The task is to find the biaxial strain in the (001) plane at which RuO2 (rutile) has a density of 6.92 g/cm³, within 0.01 g/cm³. The calculations are carried out with PBEsol in VASP 6.6.1. The runs are restricted to 0, +1, +2 and +3 %, and no other settings can be used.

The first calculation is made at +2 % and gives 6.99 g/cm³. The current value is too high, and stretching a crystal usually lowers its density. This points towards +3 %, where the result is 6.92 g/cm³. That is within the tolerance, so the search finishes after two runs.